### Finding the pressure that sets the lattice parameter c of NaPTeSe (P3m1)

This search looks for the pressure at which the lattice parameter c of NaPTeSe (P3m1) comes to 6.985 Å, within 0.020 Å. Each run uses PBE in GPAW. Only the values 0, 1.5, 3 and 4.5 GPa can be sampled in the calculations.

We start at 0 GPa. The result is 7.257 Å.

The last value was too high. It is known that pressure usually shortens the lattice parameters. This points to 1.5 GPa as the next setting. The run gave 7.109 Å.

The last two runs, joined by a straight line, point to about 2.8 GPa. At 3 GPa, the nearest available setting, the result is 6.992 Å.

This value is close enough to the target. The search is complete after three runs.